Searching crystals of 5 elements for a given shear modulus

Problem: which of the 12 crystals of 5 elements has a shear modulus of 32.55 GPa, to within 3.00 GPa? The shear modulus is calculated with MACE-MPA-0+D3(BJ) in MACE, one candidate at a time. We begin with the volume per atom of each candidate, known from earlier calculations.

\begin{tabular}{lrr}
\hline
candidate & structure & volume per atom (Å³) \\
\hline
Zn2AlGaIn2O8 & R3m & 11.706 \\
LiScNbAlO6 & Pm & 12.345 \\
Al2InSi3C3N3 & P31m & 11.007 \\
Zn2Ag4Si2S5O3 & P1 & 17.477 \\
Al3Ga3Sb2As3P & P31m & 24.070 \\
Hg2GeSnAsP3 & P1 & 24.270 \\
BaSr2ZrTi2O9 & P-3m1 & 13.068 \\
Zn4SiGeSn2O12 & R3 & 10.313 \\
In2Tl2CdAs4Se & R3m & 29.451 \\
ScAl2Ga2In3O12 & R3 & 10.655 \\
H5SeC9ClO & P-1 & 11.996 \\
W3MoTeSe3S4 & Pm & 19.650 \\
\hline
\end{tabular}

We are guided by earlier results for crystals of 5 elements: where the volume per atom is larger, the shear modulus is mostly lower. First, Zn4SiGeSn2O12: 92.91 GPa. The result is too high, so a crystal with a larger volume per atom comes next: W3MoTeSe3S4, with a volume per atom of 19.650 Å³. It gives 37.46 GPa. The value is too high. Moving to a larger volume per atom, Al3Ga3Sb2As3P (24.070 Å³) gives 33.93 GPa. We have found the crystal matching 32.55 GPa, after three runs.